In this section, 10 phosphorus-doped crystals that contain arsenic were searched for one with a change in volume per atom of -0.63 % to within 0.03 %. The runs were made one after another with PBE in VASP.

Previous calculations supplied the distance to the site's neighbours of all candidates, which are set out in the following table.

| candidate | crystal structure | defect | mean distance to neighbours (Å) |
|---|---|---|---|
| Al2Ga2BiAs3 | Pm | P-doped, cell of 32 atoms | 2.4479 |
| Al5SbAs4 | R3m | P-doped, cell of 30 atoms | 2.4301 |
| SbAs2Te3 | P3m1 | P-doped, cell of 36 atoms | 2.9220 |
| Cu3AsS4 | Pmn2_1 | P-doped, cell of 32 atoms | 2.1183 |
| TiAs | P6_3/mmc | P-doped, cell of 32 atoms | 2.5630 |
| PdAs2 | Pa-3 | P-doped, cell of 24 atoms | 2.4385 |
| Li2NbAsO6 | R3 | P-doped, cell of 40 atoms | 1.7471 |
| Ga2AsN | P3m1 | P-doped, cell of 32 atoms | 2.3123 |
| AlAs | zinc blende | P-doped, cell of 32 atoms | 2.4082 |
| GaAs | zinc blende | P-doped, cell of 32 atoms | 2.4116 |

In choosing among the candidates, use was made of earlier results for phosphorus-doped crystals that contain arsenic: those with a larger distance to the site's neighbours had mostly shown a larger change in volume per atom.

A first calculation, for P-doped Li2NbAsO6, gave a change in volume per atom of -1.81 %. The result fell short of the target, and a candidate with a larger distance to the site's neighbours was chosen, P-doped TiAs at 2.5630 Å. This gave -0.64 %. With this, the crystal in question had been found, and the search concluded.